Target: a volume per atom of 10.400 Å³ ± 0.010 Å³ for Ta2WMoN4 (P3m1). Setting varied: pressure. Method: r2SCAN, run in VASP. Runs are possible only at the following settings: 0, 2, 4 and 8 GPa.

First run: 0 GPa, giving 10.464 Å³. The result so far is too high. As pressure lowers the volume per atom, the search moves to 2 GPa, which yields 10.406 Å³. The result is close enough to 10.400 Å³, and the search is complete after two runs.